The goal is to find, among 15 crystals of space group R3c that contain oxygen, a crystal with a mean nearest-neighbour distance of 2.089 Å. A deviation of 0.008 Å is accepted. The mean nearest-neighbour distance of each candidate is computed separately with PBEsol in Quantum ESPRESSO.

The following table gives the mean atomic mass of all candidates. These values were available before the search.

```
candidate  mean atomic mass (u)
NaTaO3                    50.39
ScTiO3                    28.16
AgNbO3                    49.75
MgSnO3                    38.20
LiBiO3                    52.78
MgTiO3                    24.03
ScGaO3                    32.54
ZrCdO3                    50.33
TiZnO3                    32.25
VMnO3                     30.78
AlGaO3                    28.94
VInO3                     42.75
HfCdO3                    67.78
GaInO3                    46.51
LiNbO3                    29.57
```

For crystals of space group R3c that contain oxygen, earlier results link the mean atomic mass and the mean nearest-neighbour distance. Where the mean atomic mass is higher, the mean nearest-neighbour distance is mostly larger. This guides the selection. The calculation for LiBiO3 comes first. It yields 2.025 Å. The value is below the target. The next candidate needs a higher mean atomic mass. HfCdO3 has 67.78 u and gives 2.087 Å. The tolerance is met by this crystal. The search took two runs in total.